At which biaxial strain in the (001) plane does the density of Ta2ZnSn (Pmmm) reach 12.91 g/cm³, within 0.02 g/cm³? This question is answered by calculations with PET-OMAD-S in UPET. Only the settings -0.8, 0, +0.8 and +1.6 % can be used in the calculations.

At 0 %, the calculation yields 13.04 g/cm³. The value obtained so far is too high. Since stretching a crystal usually lowers its density, the next run uses +0.8 %, which gives 12.91 g/cm³. The result falls within the tolerance, and the search stops after two runs.